### Determination of the share of In replaced by Cd that yields a prescribed lattice parameter b in InS (Pnnm)

Calculations with PBEsol in GPAW are used to find the share of In replaced by Cd for which InS (Pnnm) attains a lattice parameter b of 11.249 Å, to within 0.030 Å. The settings considered here are restricted to 0, 6.25, 12.5 and 25 %.

A first calculation at 0 % gives 10.658 Å. The first calculation used the setting at one end of the range and gave a value below the target. The search was accordingly restricted to the remaining side, where 6.25 % yielded 10.824 Å. A straight line through the last two runs reaches the target at about 22.3 %. The nearest available setting, 25 %, gives 11.243 Å. The result is therefore sufficiently close to the target of 11.249 Å, and no further runs were needed.